Finding the strain along [0001] under uniaxial stress that gives Ti4C3 (R3m) the uniaxial stress I want

To find the strain along [0001] under uniaxial stress at which Ti4C3 (R3m) has a uniaxial stress of 2.8 GPa (within 0.5 GPa), I ran a series of PBEsol calculations with VASP 6.6.1. Runs are only possible at -2, -1, +1 and +2 %, so the answer has to come from one of those settings.

The search begins at -2 %, which gives -5.6 GPa.

At this point the result is too low. We know that more stretching needs more tensile stress, so the search moves to +1 %, and that run gives 2.7 GPa.

The result is within the tolerance, which ends the search after two runs.